**Search over pressure for a target lattice parameter a of TaGaAs2Br2 (Pm)**

The lattice parameter a of TaGaAs2Br2 (Pm) was to be brought to 5.8473 Å, within 0.0060 Å, by choice of the pressure. The runs used PET-MAD-S 1.6+D3(BJ) in UPET. Only the settings 0, 0.5, 1 and 1.5 GPa were available for the runs.

The run at 0.5 GPa came first and gave 5.9199 Å.

Because pressure usually shortens the lattice parameters and the value so far was too high, the setting 1 GPa was tried next. It gave 5.8801 Å.

A linear estimate from the last two runs put the target at about 1.41 GPa. The run was made at 1.5 GPa, the nearest available, and gave 5.8482 Å.

With this the target was reached within the tolerance. The search took three runs in total.